### Matching a target longitudinal speed of sound within crystals of two elements

Among 12 crystals of two elements, the aim is to find one whose longitudinal speed of sound is 4.03 km/s, within 0.20 km/s. Each candidate is calculated in turn with PET-MAD-S 1.6 using UPET. Already available for all candidates is the mean atomic mass, listed here:

```
candidate,mean atomic mass (u)
BeSe (zinc blende),44
Ta3Mo (Fm-3m),160
AlN (wurtzite),20
Si7C5 (Cm),21
NbMo3 (Cmmm),95
ScF3 (ReO3 type),25
GaRu (CsCl type),85
Na3Sb (I4/mmm),48
Cd2C (antifluorite),79
RhRu3 (P-6m2),102
WP (I4_1md),107
GeSn (wurtzite),96
```

Among crystals of two elements, a higher mean atomic mass has mostly gone with a lower longitudinal speed of sound in earlier results, and the search uses this as a guide.

The first candidate is Cd2C, with a longitudinal speed of sound of 4.32 km/s. That is too high, so a crystal with a higher mean atomic mass comes next: GaRu, whose mean atomic mass is 85 u. It gives 5.24 km/s. This step, to GaRu, went against the rule of thumb and away from the target. The mean atomic mass is therefore not everything, and the search continues. To bring the value down, a crystal with a higher mean atomic mass is chosen: WP, at 107 u. It gives 5.72 km/s. The result for WP does not follow the rule of thumb and lies further from the target. Other factors besides the mean atomic mass play a part, and the search goes on. To bring the value down, a crystal with a higher mean atomic mass is chosen: Ta3Mo, at 160 u. It gives 3.93 km/s. This crystal is the one that was looked for, so the search ends after four runs.